## Which of the crystals of space group I4/mmm has the maximum atomic spin moment we are after?

Here we search for a maximum atomic spin moment of 3.6 μB, within 0.2 μB, among 13 crystals of space group I4/mmm. Candidates are calculated one at a time with PBE+U in VASP.

The following table shows the volume per atom for all candidates, known from earlier calculations.

| candidate | volume per atom (Å³) |
|---|---|
| Gd6Al23B | 18.97 |
| Na2SrV2O7 | 12.09 |
| Rb2SrV2O7 | 14.09 |
| K2La2V3O10 | 13.33 |
| Ba2CoBiO6 | 14.60 |
| BaSr2Cr2O6 | 14.94 |
| Ba2SrMn2O6 | 15.20 |
| Na2Y2Mn3O10 | 11.48 |
| Li3Ni4O4F3 | 9.02 |
| RbK2Ni2F7 | 15.00 |
| Mn2Pb5BiO10 | 15.06 |
| K2SrV2O7 | 13.27 |
| CsFe2Ag2F7 | 15.71 |

Earlier results tell us something useful here: among crystals of space group I4/mmm, the maximum atomic spin moment is mostly larger when the volume per atom is larger. The choice of candidates follows this trend. Starting with Ba2CoBiO6, we get a maximum atomic spin moment of 2.9 μB. That is too low, so the next candidate should have a larger volume per atom: Ba2SrMn2O6, with 15.20 Å³. It gives 3.9 μB. From a linear estimate based on the last two runs, the target should lie at a volume per atom near 15.02 Å³. The closest candidate left is RbK2Ni2F7, with 15.00 Å³. Its result is 1.8 μB. We need a higher result, which points to a larger volume per atom. Mn2Pb5BiO10, with 15.06 Å³, gives 3.7 μB. That is close enough to the target of 3.6 μB, so the search ends with this crystal after four runs.